Our task is to locate the biaxial strain in the (0001) plane that brings the strain normal to the plane of SnS2 (CdI2 type) to -0.62 %, within 0.08 %, by means of r2SCAN+D3(BJ) calculations in GPAW 26.7.0. Only the settings -1, -0.5, +0.5 and +1 % may be used for runs. Intermediate values are not accessible.

The calculation at +1 %, our starting point, gives -0.78 %.
We know from physics that a crystal that is stretched in a plane usually gets thinner across it. With the present value too low, the appropriate next setting is -0.5 %, and the calculation there gives 0.39 %.
Since the target is bracketed by the runs at -0.5 % and +1 %, the next run is at +0.5 %, between the two. It gives -0.40 %.
The settings +0.5 % and +1 % are neighbours, and their results bracket the target of -0.62 %. Neither result, however, lies within the tolerance. The closer of the two is +1 %, with -0.78 %. A straight line between the two results reaches the target at about +0.79 %.